## Data on Co4Pd (I4/mmm): in-plane stress versus biaxial strain in the (100) plane

This section follows a search for the biaxial strain in the (100) plane that brings the in-plane stress of Co4Pd (I4/mmm) to 3.39 GPa, with a tolerance of 0.60 GPa, based on PBEsol runs in Quantum ESPRESSO. Runs are available at -1.5, -0.75, +0.75 and +1.5 % and at no other settings, which means the setting in question can only be one of these.

The first run, at +1.5 %, gives 6.09 GPa.

It is known that more stretching needs more tensile stress. With the current value too high, this pointed the search toward +0.75 %, and the run there gave 3.10 GPa.

That is close enough to 3.39 GPa to fall within the tolerance, and no further runs were needed.